We search 13 crystals that contain niobium for a density of 5.8 g/cm³. The tolerance is 0.3 g/cm³. Candidates are calculated one at a time with PBE in GPAW.

Each candidate's mean atomic mass is known in advance, as follows:

```
candidate          mean atomic mass (u)
TiTa2Nb2C5 (Cm)                   65.56
ZrNbF6 (Fm-3m)                    37.26
Ta2NbC3 (C2/c)                    81.81
Rb3NbS4 (I-42m)                   59.69
Ta5NbP6 (P-6)                     98.62
HfNb3N4 (Pm-3m)                   64.15
TiTaNbCo9 (P4mm)                  71.01
Na2TaNbO6 (R-3)                   41.58
HfNbCN (P4/mmm)                   74.35
Nb2InAsS4 (P-3m1)                 62.97
NbPbAsO6 (P312)                   52.34
Nb2BiPS4 (P-3m1)                  69.25
NbVC2 (P4/mmm)                    41.97
```

The trend holds within crystals that contain niobium. Earlier results link a higher mean atomic mass to a higher density in most cases. So the mean atomic mass guides the choice. We start with Ta5NbP6. The result is 9.0 g/cm³. Above the target, so we move to a lower mean atomic mass. Ta2NbC3 (81.81 u) yields 12.1 g/cm³. This goes against the rule of thumb: Ta2NbC3 lies further from the target. The mean atomic mass alone does not decide the outcome. We go on. We are above the target. We pick a crystal with a lower mean atomic mass. That is NbVC2, with 41.97 u, and it gives 6.8 g/cm³. We are above the target. We pick a crystal with a lower mean atomic mass. That is ZrNbF6, with 37.26 u, and it gives 3.4 g/cm³. Drawing a straight line through the last two results gives about 40.58 u for the mean atomic mass. Of those left, Na2TaNbO6 (41.58 u) is nearest: 5.7 g/cm³. This is the crystal we wanted. No further candidates are needed.